Which of 8 crystals that contain nitrogen has a minimum direct gap of 1.1 eV, within 0.2 eV? We calculate the minimum direct gap of one candidate at a time with r2SCAN in Quantum ESPRESSO. The structures come from an earlier relaxation with PBE.

Below, each candidate appears with its known mean atomic mass.

```
candidate  structure  mean atomic mass (u)
YN         NiAs type                    51
MgSiN2          R-3m                    20
AlN         P6_3/mmc                    20
Sc5AlN6         P31m                    28
ScN        NiAs type                    29
Si3N4         P6_3/m                    20
AlN        rock salt                    20
MgSiN2          P3m1                    20
```

Among crystals that contain nitrogen, a higher mean atomic mass mostly goes with a smaller minimum direct gap, according to earlier results. The search uses this to pick its next candidate. We begin with MgSiN2 (P3m1), which gives 1.7 eV. Too high. We turn to Sc5AlN6, whose mean atomic mass is higher at 28 u, and obtain 1.2 eV. This crystal fits the target, and the search finishes after two runs.